# Candidate crystals of space group Immm for a prescribed density

The question is which of 12 crystals of space group Immm has a density of 2.92 g/cm³, to within 0.20 g/cm³. Candidates are calculated one after the other with PBE in the unnamed plane-wave code.

The mean atomic mass is already known for every candidate. The table below lists it.

```
candidate  mean atomic mass (u)
P                            31
Si5Ge                        36
TiMo2Ge6                     75
CaB3                         18
BaZrO3                       55
Ga3BAs2                      62
SnO2                         50
Zn                           65
HfTi2Ge3                     82
La2AlCo2C                    72
SiO2                         20
KBr                          60
```

For crystals of space group Immm, those with a higher mean atomic mass have mostly shown a higher density in earlier results. The choice of the next candidate follows this pattern.

For the first candidate, Zn, the density is 7.12 g/cm³.

Since the result is too high, a candidate with a lower mean atomic mass is chosen. SiO2 has a mean atomic mass of 20 u and gives 2.89 g/cm³.

With this result the sought crystal is found. The search is complete.